Calculations with PBE in VASP are used to find, among 15 crystals of space group P3m1, one whose density is 7.777 g/cm³ within 0.400 g/cm³. Candidates are taken one at a time.

For every candidate, the mean atomic mass is known in advance:

<table>
<tr><th>candidate</th><th>mean atomic mass (u)</th></tr>
<tr><td>Co2Ir</td><td>103.4</td></tr>
<tr><td>Si5PbC6</td><td>35.0</td></tr>
<tr><td>MgGeAsN</td><td>46.5</td></tr>
<tr><td>ZnHg2PbTe2S2</td><td>124.1</td></tr>
<tr><td>CrMoC</td><td>53.3</td></tr>
<tr><td>CoCuPt</td><td>105.9</td></tr>
<tr><td>InCo2Cu</td><td>74.1</td></tr>
<tr><td>MgCd</td><td>68.4</td></tr>
<tr><td>AlGa4SbN6</td><td>42.6</td></tr>
<tr><td>MgZnSeS</td><td>50.2</td></tr>
<tr><td>NbRuCN</td><td>55.0</td></tr>
<tr><td>Al3InAs2N2</td><td>46.7</td></tr>
<tr><td>ZrTaN2</td><td>75.0</td></tr>
<tr><td>NbMoN</td><td>67.6</td></tr>
<tr><td>ZrRuMo4N6</td><td>55.0</td></tr>
</table>

For crystals of space group P3m1, previous results indicate that the mean atomic mass and the density tend to rise together, a higher mean atomic mass mostly accompanying a higher density. The next candidate is chosen with this in mind.

For ZrRuMo4N6, the first candidate, the density comes out at 8.765 g/cm³.

The result is above the target, which points to a crystal with a lower mean atomic mass. Al3InAs2N2, whose mean atomic mass is 46.7 u, gives 4.332 g/cm³.

The last two results, taken on a straight line, point to a mean atomic mass of about 53.2 u. Of those still untried, CrMoC (53.3 u) lies closest, and it gives 7.867 g/cm³.

This is the crystal sought, as its value is close enough to 7.777 g/cm³.